I need the biaxial strain in the (11-20) plane at which InGaZnO4 (R3m) has a mean nearest-neighbour distance of 2.0085 Å, with a tolerance of 0.0030 Å. To find it I ran r2SCAN calculations in VASP at several settings. The settings open to me are -3, -1.5, 0, +1.5 and +3 %. Nothing in between can be run.

The first run, at -3 %, gives 1.9564 Å.

It is known that stretching a crystal usually moves its atoms apart. The value I have is too low, so I stepped to -1.5 % on the appropriate side and obtained 1.9704 Å.

The straight line through the last two results meets the target at about +2.6 %. At +3 %, the closest setting, the result is 2.0094 Å.

The result is within tolerance of the target, so no further runs are needed. Total: three runs.

For reference, I have collected all runs in the table that follows, in the order in which they were made.

```
strain (%)  mean nearest-neighbour distance (Å)
-3                                       1.9564
-1.5                                     1.9704
3                                        2.0094
```